### Selecting one of the crystals that contain iridium by its formation energy

This experiment searches 13 crystals that contain iridium for a formation energy of -0.442 eV/atom, with a tolerance of 0.050 eV/atom. The formation energy of each candidate is obtained separately with SevenNet-l3i5 in SevenNet. The mean atomic mass of each candidate is already known and is listed below.

```
candidate               mean atomic mass (u)
CeIr2Si2 (I4/mmm)                        116
Al12Ni2Rh6Ir3Ru (Fmm2)                    72
AlNiCuIr (R3m)                            85
IrMo (P-3m1)                             144
Al5Ir (I4/mcm)                            55
Co4Ir (C2/m)                              86
NiIr (Cmmm)                              125
Fe2NiIr (P2/m)                            91
Pd3IrSi4 (P4mm)                           78
SrIr2PbO6 (Pmn2_1)                        78
Fe2PtIr (P4/mmm)                         125
PtIr3SiGe3 (Pm)                          127
Al4NiRh2Ir (Pmm2)                         71
```

Earlier results for crystals that contain iridium show that those with a higher mean atomic mass mostly have a higher formation energy. This guides the choice of candidates.

1. First to be calculated is Fe2NiIr, with 0.029 eV/atom.
2. Since the value lies above the target, Al4NiRh2Ir is chosen for its lower mean atomic mass of 71 u. Its result is -0.973 eV/atom.
3. Estimate (straight line through the last two results): mean atomic mass about 82 u. Nearest remaining: AlNiCuIr (85 u). Result: -0.217 eV/atom.
4. The result exceeds the target. The next candidate therefore has a lower mean atomic mass: Pd3IrSi4 (78 u), which gives -0.453 eV/atom.

This crystal is therefore the one sought, and no further candidates are examined.